# Locating a target minimum direct gap among crystals that contain hydrogen

Among 14 crystals that contain hydrogen, the search is for one with a minimum direct gap of 3.355 eV within 0.200 eV, using TASK calculations in VASP, one candidate at a time. Structures used here come from an earlier relaxation with HSE06+D3.

The following table gives the mean atomic mass of each candidate, which is already known.

| candidate | mean atomic mass (u) |
|---|---|
| H3C4S2NO (P-1) | 13.20 |
| H4SeCN2 (Pmc2_1) | 15.38 |
| PdH12C12N2Cl4 (P-1) | 13.95 |
| H5C9SClO (P-1) | 11.57 |
| H3CF (P2_1/c) | 6.81 |
| H7C11N (P2_1/c) | 8.06 |
| H4C8N (P-1) | 8.78 |
| PTeH2C8F3 (P-1) | 20.91 |
| H3C4S (P2_1/c) | 10.39 |
| H4C5 (P2_1/c) | 7.12 |
| H4CN2O (Pnma) | 7.51 |
| H2C9S2I2N2 (P-1) | 26.83 |
| H4CN2O (P-42_1m) | 7.51 |
| TeH4CN2 (Pnma) | 21.46 |

For crystals that contain hydrogen, earlier results point to a link: a higher mean atomic mass usually comes with a smaller minimum direct gap. The search uses this as a guide.

The search opens with H5C9SClO, which gives 1.646 eV. With the result too low, H4CN2O (Pnma) is chosen for its lower mean atomic mass of 7.51 u. It yields 6.895 eV. A straight line through the last two results puts the target at a mean atomic mass of about 10.25 u. Of those left, H3C4S comes nearest (10.39 u), and it gives 3.270 eV. That value lies close enough to 3.355 eV, and this crystal ends the search after three runs.